**Finding the strain along [100] under uniaxial stress that gives HfNb5N6 (C2/m) a chosen volume per atom**

At which strain along [100] under uniaxial stress does the volume per atom of HfNb5N6 (C2/m) reach 10.38 Å³, within 0.01 Å³? Calculations with LDA in VASP 6.6.1 answer this. Calculations are available only at -3.6, -2.4, -1.2 and 0 %.

The first run is made at 0 %. The result is 10.50 Å³.
So far the value was too high. The search moved to -2.4 % because stretching a crystal usually gives it more volume. This run gave 10.42 Å³.
A straight line through the last two runs reaches the target at about -3.6 %. The nearest available setting is -3.6 %. It gives 10.38 Å³.
This is close enough to the target. The search took three runs in all.